## Locating a chosen band gap among crystals that contain indium

We screen 13 crystals that contain indium for a band gap of 1.449 eV, with a tolerance of 0.060 eV. Each calculation uses r2SCAN in VASP 6.6.1 and treats a single candidate. The crystal structures were relaxed beforehand with PBE.

For guidance, the known mean atomic mass of each candidate appears below.

```
candidate     structure  mean atomic mass (u)
InNi2Sb          Pmn2_1                    88
Zr4GaIn           P-6m2                    92
Al3Ga2InSb6          C2                    89
Y5InN6             C2/m                    54
In2Ni3Au2            Cm                   114
ScAl2In2N5          R3m                    40
Al5In4Ni6            R3                    63
YInN2              R-3m                    58
Rb2InAuI6        P4/mmm                   124
AlIn4As2P3          R3m                    73
InAuSe             Cmme                   130
GaIn2P3            Imm2                    65
Sc2In2CdHgC4      P-4m2                    68
```

The choice of candidates follows a trend in earlier results for crystals that contain indium. There, a higher mean atomic mass mostly comes with a smaller band gap. Our first candidate, GaIn2P3, yields 1.103 eV. The result undershoots. A lower mean atomic mass should help, so we take Y5InN6 (54 u). It returns 1.148 eV. The result is too low. We therefore pick a crystal with a lower mean atomic mass: ScAl2In2N5, at 40 u. It gives 1.430 eV. The search is complete after three runs, as this crystal meets the target within the tolerance.